## Finding a target electron affinity among films with (11-20) faces that contain tellurium

We look for a crystal with an electron affinity of 3.20 eV, within 0.05 eV. There are 14 films with (11-20) faces that contain tellurium to choose from. Each candidate is calculated on its own, with HSE06@PBE in GPAW. The crystal structures were relaxed beforehand with another method, PBEsol. Earlier calculations give the band gap of each candidate. The table lists them.

| candidate | crystal structure | film | band gap (eV) |
|---|---|---|---|
| GeSnTeS(11-20) | R3m | 4.1 Å | 1.6 |
| Zn2HgTe3(11-20) | P3m1 | 8.8 Å | 2.0 |
| Zn3Te2S(11-20) | P3m1 | 4.1 Å | 3.5 |
| MgTe(11-20) | wurtzite | 20.5 Å | 3.4 |
| Pb3TeSeS(11-20) | P3m1 | 10.9 Å | 1.0 |
| Na2Li2TeSe(11-20) | R3m | 9.4 Å | 3.0 |
| GeTe(11-20) | R3m | 16.6 Å | 0.9 |
| Zn2TeS(11-20) | P3m1 | 4.0 Å | 3.9 |
| Zn2TeSe(11-20) | R3m | 8.3 Å | 2.6 |
| Ge2TeS(11-20) | R3m | 6.0 Å | 1.0 |
| Cd2TeSe(11-20) | R3m | 6.7 Å | 2.2 |
| Mg3Te2S(11-20) | P3m1 | 10.9 Å | 3.1 |
| GeSn2Te2Se(11-20) | P3m1 | 6.4 Å | 0.6 |
| Ge2SnTe2Se(11-20) | P3m1 | 4.2 Å | 0.9 |

This rule holds for films with (11-20) faces that contain tellurium in earlier results: if the band gap is larger, the electron affinity is mostly smaller. It guides the search. For Zn2HgTe3(11-20), the first candidate, the electron affinity is 3.51 eV. Too high. We move to a larger band gap and choose Zn2TeSe(11-20), whose band gap is 2.6 eV. The result is 3.32 eV. From the last two points, a straight line suggests a band gap near 3.0 eV. We take Na2Li2TeSe(11-20), which has 3.0 eV. The result is 1.98 eV. After three runs, no crystal was found. The results point to a band gap from 2.6 eV to 3.0 eV. None of the remaining candidates falls in this window. Zn2TeSe(11-20) came closest, at 3.32 eV.